Runs with PBE in VASP are to find the strain along [001] under uniaxial stress at which the volume per atom of SiO2 (C222_1) is 16.08 Å³, within 0.03 Å³. Choice of setting is restricted to -2, -1, 0, +1 and +2 %.

First run at 0 %: 15.75 Å³. The result so far is too low, and stretching a crystal usually gives it more volume. +1 % is therefore next and gives 15.91 Å³.

A straight line through the last two results points to about +2.1 %. +2 % is the nearest setting and gives 16.10 Å³. This lies within tolerance. No further runs are needed.